The task is to find which of 16 crystals that contain iron has a net spin moment per atom outside the frozen 4f shells of 0.83 μB, within 0.06 μB. The net spin moment per atom outside the frozen 4f shells is computed with PBE in VASP, one candidate at a time. The table below lists the volume per atom of each candidate, taken from earlier calculations.

| candidate | volume per atom (Å³) |
|---|---|
| Nd2Fe3Si2 (P2_1/c) | 18.63 |
| Er3Fe7C2 (P6_3/mmc) | 13.08 |
| NdFeSn4 (I4/mcm) | 24.94 |
| HoCr2Fe2Si2 (Pnnm) | 13.68 |
| ErCrFe11 (Imm2) | 12.67 |
| TbCr2Fe10 (Immm) | 12.64 |
| Dy2Fe2PtSi5 (Ibam) | 15.58 |
| DyFe4B4 (P4_2/n) | 10.21 |
| TmZn8Fe4 (Fmm2) | 14.66 |
| HoFe4P2 (P4_2/mnm) | 12.62 |
| PrGa3Fe (P4/mmm) | 18.64 |
| HoTiFe8Co3 (Imm2) | 12.80 |
| ErFe4Co5Ge4 (I4/mcm) | 13.04 |
| TbFeNi2Sn2 (Amm2) | 17.81 |
| HoIn6Fe4 (I-42m) | 20.59 |
| Sm3FeSi2 (Pnma) | 23.10 |

Earlier results for crystals that contain iron show that those with a larger volume per atom mostly have a smaller net spin moment per atom outside the frozen 4f shells. We use this to guide the choice of the next candidate.

First up is PrGa3Fe, with a calculated net spin moment per atom outside the frozen 4f shells of 0.13 μB. Since the value is too low, the next choice is Er3Fe7C2, whose volume per atom of 13.08 Å³ is smaller. It yields 0.82 μB. This is close enough to the target, and the search among the candidates ends here after two runs.